Searching crystals that contain carbon for a given effective hole mass

Which of 11 crystals that contain carbon has an effective hole mass of 0.45 mₑ, within 0.06 mₑ? I calculate the effective hole mass with r2SCAN in the unnamed code, one candidate at a time.

I start from the band gap of each candidate, known from earlier calculations:

| candidate | band gap (eV) |
|---|---|
| Mg2ZnC3N6 (C2/m) | 3.5 |
| Cu2AgC3S3N3 (Cm) | 2.4 |
| B3PC6N2 (P1) | 2.0 |
| Ag3Te2C3SN3 (Cm) | 2.3 |
| Si3Ge4SnC8 (Fmm2) | 1.9 |
| HfAlCN (P3m1) | 0.4 |
| Si4SnC5 (I-4m2) | 1.4 |
| GaInC3N6 (R3c) | 2.5 |
| GeC (zinc blende) | 1.9 |
| MgBeC (half-Heusler) | 1.3 |
| CO2 (P2_1/c) | 7.1 |

Earlier results on crystals that contain carbon link a larger band gap to a larger effective hole mass in most cases, and I rely on that when picking candidates.

I begin the search with CO2 and obtain an effective hole mass of 1.73 mₑ.

The result lies above the target. Next I take Mg2ZnC3N6, with a smaller band gap of 3.5 eV, and obtain 1.00 mₑ.

A linear estimate based on the last two results points to a band gap of about 0.8 eV. With 0.4 eV, HfAlCN is the closest candidate left. It gives 0.27 mₑ.

A straight line through the last two results puts the target at a band gap of about 1.2 eV. Of the crystals left, MgBeC comes nearest, with 1.3 eV, and it gives 0.41 mₑ.

That matches the target of 0.45 mₑ, and I stop after four runs.